### Searching crystals of two elements for a wanted density

The task is to pick, from 11 crystals of two elements, one with a density of 2.40 g/cm³, allowing 0.30 g/cm³ either way. The density of each candidate is calculated with LDA in VASP, one at a time. We do not need to calculate the mean atomic mass, because it is already known for all candidates, and the table lists it.

| candidate | structure | mean atomic mass (u) |
|---|---|---|
| LiY3 | Cu3Au type | 68.4 |
| BN | Fmm2 | 12.4 |
| PdPt | Fd-3m | 150.8 |
| GaAs | WC type | 72.3 |
| CaS | rock salt | 36.1 |
| SrCd3 | Fm-3m | 106.2 |
| GeS2 | fluorite | 45.6 |
| TiAs | NiAs type | 61.4 |
| Al2Cu | I4/mmm | 39.2 |
| VN | rock salt | 32.5 |
| TiPd3 | Cu3Au type | 91.8 |

A useful guide here comes from earlier results for crystals of two elements. In these, a higher mean atomic mass is mostly found together with a higher density, and we chose candidates accordingly.

Our first choice is VN, with a calculated density of 6.51 g/cm³.

This is too high, so we next take a crystal with a lower mean atomic mass: BN, whose mean atomic mass is 12.4 u. It gives 2.37 g/cm³.

That matches the target of 2.40 g/cm³, and so this crystal is the one sought. The search took two runs in total.